At what share of C replaced by B does the gap between filled and empty levels of K2CO3 (C2/c) come to 3.85 eV, within 0.20 eV? To find out, calculations were run with PBEsol in the unnamed plane-wave code. Calculations are available only at the settings 0, 8.33, 12.5 and 25 %.

Starting at 12.5 %, the calculation produces 0.04 eV. The first result falls short of the target. To learn which way the value changes, a second run is made at 8.33 %, and it yields 0.05 eV.

A further step in the same direction is needed, as the target was not yet reached. At 0 %, the result is 3.92 eV. That result is within the tolerance, and the search is complete after three runs.